Searching over share of Sn replaced by Ti for a target volume per atom in SnO2 (rutile)

For SnO2 (rutile), we look for the share of Sn replaced by Ti that gives a volume per atom of 11.7 Å³ (within 0.1 Å³). Calculations with PBEsol in the unnamed code will tell us. Runs are possible at 0, 25, 50, 75 and 100 %, and at no other setting.

Run one, at 50 %, gives 11.3 Å³. The value is below the target. With a single point we cannot yet see the direction. We try 0 %. The result is 12.2 Å³. Fit a straight line to the last two points. The target falls at roughly 28 %. So we run at 25 %, the nearest setting. We get 11.7 Å³. This is close enough to the target of 11.7 Å³. We stop here.